Here the question is at what biaxial strain in the (0001) plane the minimum optical phonon frequency of Ti (hcp) comes to 125 cm⁻¹ within 1 cm⁻¹, and it is answered by PBEsol calculations run in the unnamed code. Runs are restricted to -1.6, -0.8, 0, +0.8 and +1.6 %.

At 0 %, the initial value is 128 cm⁻¹.

One value that is too high does not indicate how the setting should change, so +0.8 % is tried next and gives 130 cm⁻¹.

The last step went the wrong way, so the next run is at -0.8 %, on the other side, and gives 125 cm⁻¹.

With this value inside the tolerance, the search is complete.